The aim is a volume per atom of 12.06 Å³ for TiCrCo4 (F-43m), within 0.01 Å³, by changing the biaxial strain in the (001) plane. Each setting was calculated with MACE-MPA-0, using MACE. Since the calculations can only be done at -2.25, -1.5, -0.75 and 0 %, the question really comes down to which of these settings gets closest.

Starting at 0 %, the value is 12.24 Å³. The current result is too high, and stretching a crystal usually gives it more volume. Putting those two together, the next setting to try was -0.75 %. It gave 12.15 Å³. From the last two runs, a linear estimate gives about -1.50 %. Taking the nearest available setting, -1.5 %, the result is 12.07 Å³. That is within the tolerance, so the search stops here.